The aim here is a band gap of 1.34 eV for SiC (zinc blende), to within 0.01 eV, by adjusting the biaxial strain in the (110) plane. Each trial is a calculation with PBE in Quantum ESPRESSO. The calculations can only be carried out at a fixed set of settings, namely 0, +0.75, +1.5 and +2.25 %.

We begin at +1.5 %, which gives 1.26 eV. Since the result lies below the target and one run says nothing about the trend, a second run follows at +2.25 %. The result is 1.21 eV. If the result changed in a straight line, the target would lie at about +0.30 %. The run at 0 %, the nearest available setting, gives 1.37 eV. The last two points, joined by a straight line, suggest about +0.42 %. So the next run is at +0.75 %, the nearest setting, with a result of 1.32 eV. Two adjacent settings, 0 % and +0.75 %, produce results on opposite sides of 1.34 eV, but both are too far from it to count. The search therefore finds no suitable setting. The closest result belongs to +0.75 %, at 1.32 eV, and linear interpolation between the two puts the target near +0.45 %.